## Control of the mean nearest-neighbour distance of AlAgS2 (I-42d) through the pressure

Using PBEsol in VASP, we searched for the pressure at which AlAgS2 (I-42d) has a mean nearest-neighbour distance of 2.3152 Å, within 0.0010 Å. Only 0, 1, 2 and 3 GPa are available as settings for the runs.

The first run, at 3 GPa, gives 2.2978 Å.

The current result is too low. Because pressure usually brings the atoms closer together, the search moved to 1 GPa, which gave 2.3147 Å. The target was 2.3152 Å, and this result is within the tolerance. The search ended after two runs.